**Finding the pressure that gives KF (rock salt) its desired volume per atom**

The aim here is to find the pressure at which KF (rock salt) attains a volume per atom of 17.57 Å³, to within 0.20 Å³. The answer comes from calculations with WC, run in ABINIT. Within this study, a crystal can be computed at 0, 3, 6 and 9 GPa only.

The first run, at 0 GPa, gives 18.94 Å³.
It is well established that pressure lowers the volume per atom. As the current result was too high, the setting 6 GPa was the sensible next choice, and it returned 16.53 Å³.
On a linear estimate from the last two runs, the target lies near 3.4 GPa. The nearest setting on offer is 3 GPa, with a result of 17.51 Å³.
With this result inside the tolerance, the search is complete after three runs.

The following table summarises each of these runs in turn, from the first to the last.

```
pressure (GPa)  volume per atom (Å³)
0                              18.94
6                              16.53
3                              17.51
```